Search over 14 crystals of space group I4/mmm for a Young's modulus of 191.72 GPa, to within 10.00 GPa. Calculations: MACE-MPA-0 in MACE, one crystal at a time.

The candidates and their volumes per atom, known from earlier runs:

```
candidate,volume per atom (Å³)
Cs2Rb2Br2O,41.503
Ta3NbRu4,16.184
Mn2FeCo5,11.584
Ba2HfTe4,38.591
Rb5Sr2As3,39.464
W2MoN3,10.427
Nb2S5,35.282
TaV4C5,9.529
YSc2GaN4,11.935
Rh8Mo,14.365
Ti3Nb2N5,10.138
Mn2FeCo2,10.853
Sr2TiO4,14.001
Ta3Nb3Co4Cu2,14.481
```

For crystals of space group I4/mmm, a larger volume per atom has mostly gone with a lower Young's modulus in earlier results. This guides the choice here. Run 1: YSc2GaN4, with a Young's modulus of 278.15 GPa. The value is too high, so the next pick has a larger volume per atom. Ta3NbRu4, with 16.184 Å³, gives 182.40 GPa. Match found: this is the crystal that was looked for. Search closed.